Adjustment of the lattice parameter c of YGa2 (P6/mmm) by variation of pressure

This section determines the pressure required for YGa2 (P6/mmm) to reach a lattice parameter c of 4.053 Å within 0.005 Å. All runs were performed in the unnamed code at the r2SCAN level. The runs are restricted to the settings 0, 1, 2 and 4 GPa.

At 0 GPa, the first calculation yielded 4.144 Å. It is known that pressure usually shortens the lattice parameters. Because the current value is too high, 1 GPa was chosen next, and it yielded 4.119 Å. A linear estimate from the last two results places the target near 3.6 GPa. The closest available setting is 4 GPa, which gave 4.050 Å. With this result inside the tolerance, the search was concluded after three runs.